Adjusting biaxial strain in the (0001) plane to obtain a given density for ZrHfTeSe3 (P3m1)

I want to find the biaxial strain in the (0001) plane at which ZrHfTeSe3 (P3m1) has a density of 6.68 g/cm³, within 0.01 g/cm³. For this, I run r2SCAN+D3(BJ) calculations in VASP. The set of settings I can compute is fixed to -1.5, -1, -0.5 and 0 %, and no other setting can be checked.

I start at 0 %. The result is 6.59 g/cm³. The result so far is too low. Since stretching a crystal usually lowers its density, I move to -1 %, which gives 6.70 g/cm³. The target lies between the results at -1 % and 0 %, so I run at -0.5 %, which lies between them. It gives 6.64 g/cm³. The search ends without a match. Neighbouring settings -1 % and -0.5 % bracket the target of 6.68 g/cm³, yet both results stay outside the tolerance. I record -1 % as the closest, with 6.70 g/cm³, and note that linear interpolation puts the target at about -0.83 %.

The table below lists all runs described above, in the order in which I made them.

```json
[
  {"strain (%)": 0, "density (g/cm³)": 6.59},
  {"strain (%)": -1, "density (g/cm³)": 6.70},
  {"strain (%)": -0.5, "density (g/cm³)": 6.64}
]
```